This brief searches 13 crystals of four elements for one whose effective electron mass is 0.547 mₑ, to within 0.040 mₑ. Each candidate is calculated in turn with PBEsol, using the unnamed code.

The band gap of each candidate is known from earlier calculations and is listed below.

| candidate | structure | band gap (eV) |
|---|---|---|
| YSc2In2N5 | P-1 | 1.410 |
| HfPbBi2O6 | Pmm2 | 0.770 |
| Al5GaIn2As8 | I-4m2 | 0.900 |
| LaLuY2O6 | I-42m | 2.829 |
| AlGa2AsN2 | C222_1 | 0.897 |
| ZrGePb2O6 | Amm2 | 2.400 |
| Ge3TeSeS | Cm | 0.331 |
| K2ScBO4 | F-43m | 2.915 |
| Zn3HgSeS3 | R3m | 0.979 |
| Ba2CaTi3O9 | P4/mmm | 1.812 |
| HfTi2SiO8 | Pm | 1.770 |
| LuTaSi2O8 | I-4m2 | 3.558 |
| Zn2Cd5Se6S | R3m | 0.558 |

Earlier results for crystals of four elements show that those with a larger band gap mostly have a larger effective electron mass. This guides the choice of candidates. We start with LaLuY2O6, which gives 1.023 mₑ. Since the value is too high, we turn to Ba2CaTi3O9, with a smaller band gap of 1.812 eV. The result is 0.563 mₑ. This crystal is the one that was looked for, and the search ends here.